HfReTe2S2 (Imm2): the biaxial strain in the (001) plane at which a target in-plane stress is reached

For HfReTe2S2 (Imm2), the biaxial strain in the (001) plane is to be found at which the in-plane stress comes to −1.24 GPa, with a tolerance of 0.20 GPa. The runs are done with PBE in VASP. The runs are restricted to -2, -1, +1 and +2 %.

First, −2 % is tried. This gives −1.87 GPa. It is known that more stretching needs more tensile stress. With the current value too low, the search was therefore moved to −1 %, which gave −0.88 GPa. The target of −1.24 GPa could not be met within the tolerance. It lies between the results for −2 % and −1 %, two neighbouring settings, of which −1 % comes closer with −0.88 GPa. Interpolating linearly between the two results, −1.24 GPa is reached at about −1.4 %.